This section determines the strain along [0001] under uniaxial stress for which the band gap of ZnBeTeSe (R3m) is 2.23 eV within 0.01 eV. All runs use GLLB-SC in GPAW 26.7.0. Before the calculations, the structures were relaxed using PBEsol. Runs are available at 0, +1, +2 and +3 % and at no intermediate or further settings.

The first calculation is done at 0 % and gives 2.36 eV. The first run used a setting at one end of the available range, and the result was too high. Only settings on one side are therefore left, and +1 % was run next. It gave 2.33 eV. Continuing in the same direction to +2 % gives 2.29 eV, as the previous step was too short. Drawing a straight line through the last two points puts the target near +3.5 %. The run at +3 %, the nearest available setting, gives 2.23 eV. This is within the tolerance, so the search ends after four runs.

The following table gives every run described above, in the order performed.

| strain (%) | band gap (eV) |
|---|---|
| 0 | 2.36 |
| 1 | 2.33 |
| 2 | 2.29 |
| 3 | 2.23 |